At which biaxial strain in the (001) plane does the band gap of K2TaNbO6 (Pm) reach 1.86 eV, give or take 0.01 eV? Calculations with PBEsol in VASP can answer that. Only -2.25, -1.5, -0.75 and 0 % are available as settings for the runs.

We start at 0 % and get 1.91 eV. The opening run sat at one end of the range of settings, and its value was too high. With only one direction left to explore, we move to −1.5 %, which produces 1.75 eV. A straight line through the last two runs reaches the target at about −0.47 %. The nearest available setting is −0.75 %, which gives 1.86 eV. This is close enough to the target of 1.86 eV, and the search stops.

The following table gathers the runs from start to finish, in the order they were made.

\begin{tabular}{lr}
\hline
strain (\%) & band gap (eV) \\
\hline
0 & 1.91 \\
-1.5 & 1.75 \\
-0.75 & 1.86 \\
\hline
\end{tabular}